Among 11 crystals of three elements, the aim is an elastic constant C11 of 65 GPa (tolerance 9 GPa). Candidates are calculated one by one using vdW-DF-C09 in SIESTA.

Below, each candidate is given with its volume per atom from prior calculations.

```
candidate                  volume per atom (Å³)
ScZnGe (P-62m)                             17.1
GaBP2 (P3m1)                               16.0
BaPbO3 (cubic perovskite)                  16.2
ZnSiN2 (R3m)                               10.6
ZrSnTe4 (P-3m1)                            30.7
Sc2Zn2S5 (P-3m1)                           18.4
Ca2SO (P4/mmm)                             18.5
CdAg2S2 (P-3m1)                            19.2
ZnNiBi2 (P-3m1)                            21.5
ZrNF (half-Heusler)                        11.5
HfSeS (P-3m1)                              23.0
```

Prior data on crystals of three elements link a larger volume per atom with a lower elastic constant C11 in most cases. This relation directs the search.

First, GaBP2 is calculated, yielding 208 GPa. The value is too high. Next comes HfSeS, with a larger volume per atom of 23.0 Å³, giving 134 GPa. Drawing a straight line through the last two results suggests a volume per atom near 29.5 Å³. The nearest remaining candidate is ZrSnTe4 (30.7 Å³), giving 70 GPa. No further candidates need to be examined, since this crystal meets the tolerance.